### Finding the pressure at which LiZnP (half-Heusler) reaches a set lattice parameter a

For LiZnP (half-Heusler), find the pressure at which the lattice parameter a comes to 5.5013 Å within 0.0100 Å. Each run is a calculation with r2SCAN in VASP. Only the following settings are available: 0, 3, 6, 9 and 12 GPa.

At 12 GPa, the first run gives 5.4604 Å. Here the value is too low. It is known that pressure usually shortens the lattice parameters, so 6 GPa is chosen next. The run gives 5.5631 Å. From the last two runs, a linear estimate gives about 9.6 GPa. Of the settings available, 9 GPa is nearest: 5.5081 Å. That result is close enough to the target of 5.5013 Å, and the search stops after three runs.